We searched for the biaxial strain in the (001) plane at which the minimum direct gap of SiO2 (rutile) equals 5.567 eV to within 0.030 eV. All runs used PBE as implemented in FLEUR. Structural relaxation was carried out earlier with a separate method, PBEsol. The calculations are limited to -2, -1, 0, +1 and +2 %.

A first calculation at 0 % yielded 5.374 eV. Since one run alone gives no direction and the value was too low, a second run followed at -1 %. It yielded 5.547 eV. This lies within the tolerance of the target value. No further runs are needed.